This part asks at which biaxial strain in the (0001) plane the mean nearest-neighbour distance of Ga3Sb2As (P3m1) comes to 2.586 Å, with a tolerance of 0.001 Å. To answer this, calculations were run with CHGNet 0.3.0 in the chgnet package. No settings other than 0, +1, +2 and +3 % can be used in the calculations.

The value at +3 %, the first setting tried, is 2.598 Å.
Because stretching a crystal usually moves its atoms apart, and the value at this point is too high, it makes sense to move to +1 %. This run gave 2.589 Å.
Following a straight line through the last two points, the target should be reached at about +0.3 %. At 0 %, the closest setting available, the result is 2.586 Å.
This is within the tolerance of the target, so the search ends here.